**Setting the density of Si2Ge (P-3m1) by strain along [1-100] under uniaxial stress**

This memo tracks a search on Si2Ge (P-3m1). The strain along [1-100] under uniaxial stress is varied until the density is 3.422 g/cm³ within 0.005 g/cm³. All runs use PBEsol in GPAW. The run grid is fixed at -2.4, -1.2, 0, +1.2 and +2.4 %. Points between these settings cannot be run.

Run 1 at 0 % gives 3.396 g/cm³.

The value so far is too low. Since stretching a crystal usually lowers its density, the next setting is -2.4 %. It gives 3.442 g/cm³.

By a straight line through the last two results, the target lies at about -1.4 %. Closest setting: -1.2 %. It gives 3.419 g/cm³.

The run at -1.2 % gives 3.419 g/cm³. This is within tolerance. Done in three runs.